Target minimum direct gap among crystals of four elements

The search covers 9 crystals of four elements. Minimum direct gap is calculated successively with r2SCAN+rVV10 in the unnamed code until a value within 0.100 eV of 0.487 eV is found.

The table lists the volume per atom of every candidate, taken from earlier calculations.

\begin{tabular}{lrr}
\hline
candidate & structure & volume per atom (Å³) \\
\hline
SrCaSn2O6 & I-42m & 12.77 \\
BaCaZr2O6 & Cmmm & 14.03 \\
TeH5C5N3 & P-1 & 11.97 \\
Ba4MgZr5O15 & Cmmm & 14.49 \\
K2SnPbBr6 & P4/mmm & 39.49 \\
MgHf2ZnO6 & R3 & 11.40 \\
Bi2Sb2Te3S3 & Pm & 29.78 \\
Cu2GeTeS2 & Imm2 & 20.57 \\
Bi4Sb2Te8S & C2/m & 33.27 \\
\hline
\end{tabular}

Among crystals of four elements, a larger volume per atom has mostly gone with a smaller minimum direct gap in earlier results, and the search uses this.

Candidate 1: BaCaZr2O6, result 3.872 eV. Above target. A candidate with a larger volume per atom is taken: Bi2Sb2Te3S3, volume per atom = 29.78 Å³, giving 0.228 eV. Too low. Next candidate with a smaller volume per atom: Cu2GeTeS2 (20.57 Å³), result 0.515 eV. Search complete: this crystal meets 0.487 eV.